Finding the biaxial strain in the (0001) plane at which AlBPN (P3m1) reaches a given volume per atom

At which biaxial strain in the (0001) plane does AlBPN (P3m1) have a volume per atom of 11.73 Å³, within 0.02 Å³? The calculations below, done with PBEsol in VASP, answer this. Settings other than 0, +0.8, +1.6 and +2.4 % cannot be run.

The first run, at 0 %, gives 11.43 Å³.
The value so far is too low. Since stretching a crystal usually gives it more volume, the next run was +1.6 %, which gave 11.74 Å³.
The result is within the tolerance. The search is finished after two runs.
Between the runs, interpolation gives 11.73 Å³ at about +1.548 %.